### Candidates from crystals of three elements with a prescribed elastic constant C12

The aim of this search is to identify, among 13 crystals of three elements, one whose elastic constant C12 equals 13.3 GPa to within 2.0 GPa. Each candidate was calculated individually with the unnamed plane-wave code at the rVV10 level.

The following table lists, for each candidate, the mean nearest-neighbour distance established in earlier calculations.

| candidate | structure | mean nearest-neighbour distance (Å) |
|---|---|---|
| NbSbSe4 | P-6m2 | 2.7554 |
| CdGe2I6 | P-3m1 | 3.0514 |
| TiInP2 | P4/mmm | 2.6242 |
| PtSnS4 | P-3m1 | 2.5263 |
| InSbSe3 | R3m | 2.8198 |
| GaInSe2 | R3m | 2.6115 |
| GePbC2 | P-6m2 | 2.0558 |
| HgGeS | P3m1 | 2.8258 |
| NbSbS4 | P-6m2 | 2.6068 |
| MnGa2S4 | P-3m1 | 2.3228 |
| ZnPbS2 | P6_3mc | 2.4861 |
| GeSn3I8 | R-3m | 3.1426 |
| TaSbS4 | P-6m2 | 2.6021 |

Among crystals of three elements, a larger mean nearest-neighbour distance has in earlier results mostly gone with a lower elastic constant C12. The selection of candidates was guided accordingly.

1. We began with TaSbS4, obtaining an elastic constant C12 of 46.4 GPa.
2. As the result exceeds the target, we turned to HgGeS, whose mean nearest-neighbour distance is larger (2.8258 Å). The calculated value is 17.0 GPa.
3. The value lies above the target. The next candidate, CdGe2I6, has a larger mean nearest-neighbour distance of 3.0514 Å and yields 14.6 GPa.

This crystal meets the requirement, and no further candidates were examined.